We look for a crystal with a mean nearest-neighbour distance of 3.122 Å, within 0.020 Å, among 13 crystals of space group R3m, calculating one candidate after another with PET-OMat-S in UPET 0.3.1. For every candidate, the mean atomic mass is known in advance:

| candidate | mean atomic mass (u) |
|---|---|
| MgZn2Cd2S5 | 54 |
| Al2In5Sb2As5 | 89 |
| AlIn3As2P2 | 73 |
| Al2In3Sb4As | 96 |
| GaInBiP | 106 |
| AlGa4As5 | 68 |
| GaIn3BN5 | 50 |
| ZnCd3SeS3 | 72 |
| Hf6NbC4N3 | 90 |
| ZnBeTeS | 59 |
| HgPb4Te4Se | 162 |
| Si3Ge5 | 56 |
| MnCo3Ni | 58 |

Previous results for crystals of space group R3m suggest a useful rule: where the mean atomic mass is higher, the mean nearest-neighbour distance is mostly larger too. The search makes use of this.

We start with Al2In5Sb2As5, which gives 2.623 Å.

Since the value is below the target, a crystal with a higher mean atomic mass comes next. HgPb4Te4Se, whose mean atomic mass is 162 u, yields 3.110 Å.

This is the crystal being sought, so the search ends here.